## Screening crystals of space group R3m for a target effective electron mass

The task is to find a crystal with an effective electron mass of 0.453 mₑ among 12 crystals of space group R3m. A result within 0.020 mₑ counts. We run LDA in SIESTA 5.4.2, one candidate at a time. Before these calculations, each structure was relaxed with PBE+D3(BJ).

From earlier calculations, we have the following values of band gap.

| candidate | band gap (eV) |
|---|---|
| CaMg2HgO4 | 1.38 |
| InBi3Se3S3 | 0.41 |
| LiInPCl | 0.95 |
| Al7GaTe4Se4 | 0.50 |
| GaInS2 | 0.79 |
| SnPbP2 | 0.35 |
| ScSbTeSe2 | 0.56 |
| LiInPBr | 0.73 |
| GaIn3Se2S2 | 0.43 |
| LiInPI | 0.56 |
| TaNbMo2O11 | 2.20 |
| LiYPCl | 1.78 |

We can use a trend seen in crystals of space group R3m. Those with a larger band gap mostly have a larger effective electron mass. Our first calculation is for LiYPCl. It gives 0.758 mₑ. Too high, so the next pick has a smaller band gap. That is LiInPCl, at 0.95 eV, and it comes out at 0.442 mₑ. So this is the crystal that matches the target of 0.453 mₑ. The search ends.